The pressure is varied until the lattice parameter c of MgCoAu (Amm2) comes to 4.90 Å, within 0.01 Å. The runs use PBE in VASP 6.6.1. Runs can only be done at 0, 2.5, 5 and 10 GPa.

The first run, at 0 GPa, gives 5.09 Å.
So far the result is too high. It is known that pressure usually shortens the lattice parameters. This points to 2.5 GPa as the next setting, which gives 5.03 Å.
A straight line through the last two runs reaches the target at about 7.9 GPa. The nearest available setting is 10 GPa, which gives 4.89 Å.
This is within the tolerance. The search is complete.

The following table gives each run in sequence, from first to last.

```
pressure (GPa),c (Å)
0,5.09
2.5,5.03
10,4.89
```